Finding the strain along [100] under uniaxial stress that gives In2SbAs (C222) a chosen volume per atom

Which strain along [100] under uniaxial stress gives In2SbAs (C222) a volume per atom of 24.498 Å³? A result within 0.008 Å³ counts as a hit. Runs are made with PBEsol in VASP. Settings in between cannot be run. The allowed settings are -1.5, -1, -0.5 and 0 %.

The first setting tried is -1 %. It yields 24.396 Å³. The last result was too low. The next step follows from the fact that stretching a crystal usually gives it more volume. We therefore try 0 %. The run gives 24.503 Å³. The tolerance is met. The search took two runs in total. The runs can be interpolated. Exactly 24.498 Å³ then corresponds to about -0.047 %.